I want to know at which number of layers the ionisation energy of HfS2 (CdI2 type) comes to 6.50 eV, within 0.01 eV. To find out, I run PBEsol calculations in CP2K. All structures come from an earlier relaxation with PBE+D3(BJ). The settings at which I am able to carry out runs are 1, 2, 3 and 5 layers.

At 5 layers the calculation gives 6.37 eV.

My first run used a setting at the end of the range, and its value came out too low. Only settings on one side remain, so I try 2 layers next, which gives 6.46 eV.

I am moving the right way but have not arrived yet. The next run, at 1 layer, gives 6.51 eV.

This result lies within the tolerance of the target value, so no further run is needed.